### Biaxial strain in the (110) plane and the minimum direct gap of ZrO2 (P4_2/nmc)

The runs below seek the biaxial strain in the (110) plane at which ZrO2 (P4_2/nmc) has a minimum direct gap of 4.102 eV, within 0.010 eV. All of them were carried out with PBE in Quantum ESPRESSO. Calculations in this data set can be run only at -3.6, -2.4, -1.2 and 0 %, and no intermediate settings are available.

At 0 %, the starting point, the calculation yields 4.129 eV. The search began at one end of the settings, where the result turned out too high. Only one direction was left open after that, and the following run, at -2.4 %, gave 3.977 eV. The target now lies between the results at -2.4 % and 0 %, so the next run is at -1.2 %, between the two, and gives 4.072 eV. Although the target of 4.102 eV lies between the results of -1.2 % and 0 %, which are neighbours among the available settings, neither result is within the tolerance, so no setting was found. Of the two, 0 % is closer, at 4.129 eV, and a straight line through both results reaches the target near -0.6 %.